Finding the right density among crystals of two elements

Which of 12 crystals of two elements has a density of 5.3 g/cm³, within 0.4 g/cm³? We calculate the density with r2SCAN in GPAW, one candidate at a time.

Here is the mean atomic mass of each candidate. These values are already known.

| candidate | mean atomic mass (u) |
|---|---|
| Pt2Si (P-62m) | 139.41 |
| InAu2 (P6_3/mmc) | 169.59 |
| Si7Sn5 (Cm) | 65.85 |
| NaGa4 (I4/mmm) | 60.38 |
| TiCl2 (fluorite) | 39.59 |
| ZnF2 (Pbcn) | 34.46 |
| WSi (CsCl type) | 105.96 |
| OsC2 (Pmmn) | 71.42 |
| InAg3 (Cu3Au type) | 109.61 |
| AlRu (CsCl type) | 64.03 |
| AgPt (CsCl type) | 151.48 |
| HfC (P6_3mc) | 95.25 |

To choose, we use what earlier results show for crystals of two elements. Those with a higher mean atomic mass mostly have a higher density as well. Our first calculation is for Pt2Si. It gives 15.8 g/cm³. We are above the target. So we look for a lower mean atomic mass. ZnF2, at 34.46 u, gives 5.1 g/cm³. That is close enough to 5.3 g/cm³. This crystal is the one we wanted.